CaCN2 (R-3m): change in volume per atom against pressure

At which pressure does CaCN2 (R-3m) have a change in volume per atom of -6.52 %, within 0.40 %? To be answered by PBE calculations in VASP. Runs are available only at 2, 4, 6 and 8 GPa.

Initial setting 2 GPa, result -2.87 %. Result of the first run is above the target. That run already sat at the limit of the range, so the search can only move one way. 4 GPa gives -5.37 %.

Right direction, not far enough. Next at 8 GPa: -9.56 %. From a linear fit to the last two runs, target near 5.1 GPa. Closest setting 6 GPa gives -7.58 %. The two neighbouring settings 4 GPa and 6 GPa bracket the target of -6.52 %, yet both results are outside the tolerance, so the search stops here. Nearest result: -7.58 %, for 6 GPa. Linear estimate of where the target would be reached: 5.0 GPa.